# Which biaxial strain in the (100) plane gives HfO2 (C2/m) the right in-plane stress

The question here is at which biaxial strain in the (100) plane the in-plane stress of HfO2 (C2/m) reaches 2.0 GPa, within 0.4 GPa. We'll answer it with PET-OMAD-S calculations in UPET. Keep in mind that the choices are -1.6, -0.8, +0.8 and +1.6 %. We can't do a run at any other setting.

We start at -0.8 % and get -2.2 GPa. We know that more stretching needs more tensile stress. With the current value too low, the sensible next step is +0.8 %, and that gives 2.2 GPa. This is close enough to 2.0 GPa, within the tolerance, so the search is done after two runs.